We look for the thickness of a film with (10-10) faces at which the mean nearest-neighbour distance of HgS (wurtzite) reaches 2.5265 Å, within 0.0030 Å, using PET-OMat-S in UPET. The available settings are 3.6, 7.2, 10.8 and 14.4 Å, and runs are limited to these.

First, at 7.2 Å: 2.5080 Å.

Too low so far. To find the right direction, a second run at 3.6 Å is made, giving 2.4905 Å.

That step went the wrong way, so the next run is at 10.8 Å, on the other side. It gives 2.5284 Å.

The target of 2.5265 Å is thus met within the tolerance after three runs.